For W2MoSi3Ge3 (I4mm), the mean nearest-neighbour distance depends on the biaxial strain in the (001) plane. Using r2SCAN in VASP, we search for the biaxial strain in the (001) plane that gives 2.6070 Å, within 0.0010 Å. Consider only -2, -1, 0, +1 and +2 %, since runs at any other setting are not possible here.

The run at +2 % returns 2.5990 Å. At the outermost setting the value is too low. The remaining candidates all lie on one side, and the next is 0 %. This run gives 2.6107 Å. Drawing a straight line through the last two results puts the target near +0.6 %. The closest setting available is +1 %. It gives 2.6048 Å. Result. Between 0 % and +1 % there is no further setting, and the target 2.6070 Å lies between their results. Neither is within the tolerance. The best available choice is +1 %, which gives 2.6048 Å. Interpolating linearly, the target corresponds to about +0.6 %.